The question is at which thickness of a film with (100) faces the ionisation energy of SiO2 (rutile) reaches 9.97 eV, within 0.01 eV. Calculations with HSE06@PBE in GPAW answer it. These calculations start from structures relaxed with PBEsol. The available runs are limited to 6.3, 8.4, 10.5 and 12.6 Å.

A first run is made at 10.5 Å. The result is 10.00 eV. The result is too high, but one run cannot show which way to move. A second run at 6.3 Å gives 10.09 eV. The result is further from the target than before. The search turns to 12.6 Å, on the other side. It gives 9.96 eV. That is within the tolerance, so no further run is needed.

For reference, the runs are listed below in the order in which they were made.

```
thickness (Å)	ionisation energy (eV)
10.5	10.00
6.3	10.09
12.6	9.96
```